Which pressure gives AlF3 (R-3c) the wanted lattice thermal conductivity at 300 K

Question: at which pressure does the lattice thermal conductivity at 300 K of AlF3 (R-3c) reach 30 W/(m K), within 1 W/(m K)? Answered by calculations with PET-MAD-S 1.6+D3(BJ) in UPET. Settings that can be run are limited to 0, 2.5, 5 and 10 GPa.

The first calculation, at 0 GPa, yields 20 W/(m K). The starting setting was the end of the available range, and its value was too low. The search can move in one direction only. Next: 5 GPa, giving 27 W/(m K). Right direction, too short a step. Run at 10 GPa: 30 W/(m K). The run at 10 GPa gives 30 W/(m K), which meets the target. Runs made: three runs.